The task is to find which of 13 crystals that contain magnesium comes to an elastic constant C11 of 85.8 GPa, allowing 5.0 GPa. The candidates are calculated with rev-vdW-DF2 in VASP, one at a time. The table below lists the mean nearest-neighbour distance of each candidate, taken from earlier calculations.

<table>
<tr><th>candidate</th><th>mean nearest-neighbour distance (Å)</th></tr>
<tr><td>MgCl2 (R-3m)</td><td>2.506</td></tr>
<tr><td>MgSe2 (Pa-3)</td><td>2.516</td></tr>
<tr><td>MgI2 (CdI2 type)</td><td>2.929</td></tr>
<tr><td>MgZnCl4 (P-4m2)</td><td>2.325</td></tr>
<tr><td>MgH2O2 (P-3m1)</td><td>1.199</td></tr>
<tr><td>Mg3ZnI8 (P-3m1)</td><td>2.897</td></tr>
<tr><td>Mg2In2Te2S3 (P-3m1)</td><td>2.582</td></tr>
<tr><td>Mg2Al2Te2S3 (P-3m1)</td><td>2.437</td></tr>
<tr><td>MgC2 (rutile)</td><td>1.553</td></tr>
<tr><td>Mg3H4O5 (P-3m1)</td><td>1.347</td></tr>
<tr><td>MgPbO2 (P4mm)</td><td>2.105</td></tr>
<tr><td>MgCl2 (CdI2 type)</td><td>2.506</td></tr>
<tr><td>Mg2Ga2Te2S3 (P-3m1)</td><td>2.448</td></tr>
</table>

Earlier results for crystals that contain magnesium show that those with a larger mean nearest-neighbour distance mostly have a lower value of the elastic constant C11. This was used to guide the choice of candidates. The first calculation is for Mg3ZnI8 and gives 48.2 GPa. This is too low, so the next candidate has a smaller mean nearest-neighbour distance: Mg2Al2Te2S3, with 2.437 Å. It gives 87.3 GPa. This matches the target of 85.8 GPa within the tolerance, so the search among the crystals ends here.